Screening sheets that contain iodine for a target electron affinity

This search examines 8 sheets that contain iodine for an electron affinity of 2.662 eV, with a tolerance of 0.070 eV. Each candidate is calculated individually with PBEsol, using the unnamed plane-wave code. The table below lists the band gap of the candidates, taken from earlier calculations.

| candidate | band gap (eV) |
|---|---|
| BaSrI2F2 | 4.36 |
| ThTe2I2 | 1.40 |
| CrI3 | 1.28 |
| ZrTe2I2 | 0.99 |
| MgCdI4 | 2.31 |
| HfTe2I2 | 1.06 |
| CrIBr2 | 1.37 |
| CrIO | 0.18 |

Since earlier results for sheets that contain iodine show a smaller electron affinity mostly where the band gap is larger, the candidates are chosen with this in view.

HfTe2I2 is calculated first. Its electron affinity is 4.216 eV.

This is too high, so a crystal with a larger band gap is taken next. The choice is MgCdI4, with a band gap of 2.31 eV, and it gives 3.974 eV.

The value is above the target. A larger band gap is therefore sought, and BaSrI2F2 (4.36 eV) is calculated next, giving 2.435 eV.

On the basis of the results so far and the rule that guided the search, the wanted crystal should have a band gap between 2.31 eV and 4.36 eV. None of the remaining untried candidates lies in that range, so the search ends here without a match. The closest result was that of BaSrI2F2, with 2.435 eV.